This entry records a search for the shear strain between [110] and [001] that brings the mean nearest-neighbour distance of CdSiAs2 (I-42d) to 2.430 Å, with a tolerance of 0.001 Å. Each run uses HSE06 in the unnamed code. Calculations are available only at 0, +1.5, +3 and +4.5 %.

The first run, at 0 %, gives 2.437 Å. With the first result too high at an end of the range, only one side of the settings was left to try. Setting +1.5 % came next and yielded 2.434 Å.

The last two runs, joined by a straight line, reach the target at approximately +3.5 %. The next run is therefore at +3 %, which gives 2.430 Å. This meets the target within the tolerance, so the search is complete after three runs.